We ask at which biaxial strain in the (0001) plane the minimum direct gap of MgI2 (CdI2 type) reaches 5.305 eV, within 0.020 eV, and answer this with calculations using G0W0@PBE in VASP 6.6.1. Before these calculations, the crystal structures had been relaxed with r2SCAN+D3(BJ). Runs are available at -1.6, -0.8, 0, +0.8 and +1.6 % and at no other settings.

A first run at 0 % returns 5.429 eV. The value lies above the target. One run alone does not reveal the direction, so we try −1.6 % next and obtain 5.522 eV.

A linear estimate places the target at about +2.13 %. Taking the nearest available setting, +1.6 %, we obtain 5.192 eV. A straight line through the last two runs reaches the target at about +0.50 %. The nearest available setting is +0.8 %, and it gives 5.310 eV. This meets the target of 5.305 eV within the tolerance, so no further runs are needed.